Consider SnSiO4 (Cmmm). Calculations with PBE in Quantum ESPRESSO are used to find the pressure at which its band gap equals 2.151 eV, to within 0.040 eV. The setting cannot be varied freely here, because results can be obtained at 0, 2, 4 and 8 GPa and at no other values.

Our first run is made at 8 GPa, and it gives 2.261 eV.

The first run sat at the very edge of the available settings, and its value came out too high. That leaves only one direction in which to move, so the next run uses 2 GPa. The result is 1.961 eV.

If the last two results are joined by a straight line, the target falls at about 5.8 GPa. We calculate at 4 GPa, the available setting nearest to it, and get 2.063 eV.

The settings 4 GPa and 8 GPa are neighbours among those available, and the target of 2.151 eV lies between their results, yet neither result falls within the tolerance. The closer of the two is 4 GPa, with 2.063 eV. A straight line drawn between the two results would reach the target at about 5.8 GPa.